At which uniaxial strain along z does ZnS (zinc blende) have a shortest interatomic distance of 2.334 Å, within 0.001 Å? This is determined with r2SCAN calculations in the unnamed code. Permitted settings for the runs are -3, -2.5, -2, -1.5, -1, -0.5 and 0 %. Intermediate values are not available.

The first run, at -3 %, gives 2.310 Å. Stretching a crystal usually moves its atoms apart. As the value is too low, -2 % is the next setting to try. It gives 2.318 Å.

The last two runs, joined by a straight line, meet the target at roughly 0.00 %. The next run is at 0 %: 2.334 Å. With this result inside the tolerance, the search ends. It took three runs.